**Searching crystals of space group Cm for a target band gap**

Target: a band gap of 2.0 eV, within 0.1 eV. Candidates: 11 crystals of space group Cm. Method: revPBE in SIESTA 5.4.2, one crystal per run.

The table below lists the mean nearest-neighbour distance of each candidate, taken from earlier calculations.

| candidate | mean nearest-neighbour distance (Å) |
|---|---|
| ScTa2GaO8 | 1.9169 |
| Mg2Hg2TeSe3 | 2.7037 |
| In2SiGeO7 | 1.7986 |
| AlGaIn4N6 | 2.0691 |
| ScAlGaInO6 | 1.8993 |
| AlGa5N6 | 1.9594 |
| WMo7N8 | 2.1616 |
| AlGa5As6 | 2.5150 |
| AlGa5Bi6 | 2.8223 |
| AlGa5P6 | 2.4054 |
| AlGa5Sb6 | 2.7203 |

Earlier results for crystals of space group Cm show that those with a larger mean nearest-neighbour distance mostly have a smaller band gap. We use this to guide the choice of the next candidate. The first candidate is AlGaIn4N6, and its band gap comes out at 0.3 eV. Too low. We move to a crystal with a smaller mean nearest-neighbour distance, namely In2SiGeO7 (1.7986 Å), which gives 2.0 eV. This crystal meets the target of 2.0 eV within the tolerance, so it is the one we were looking for, found after two runs.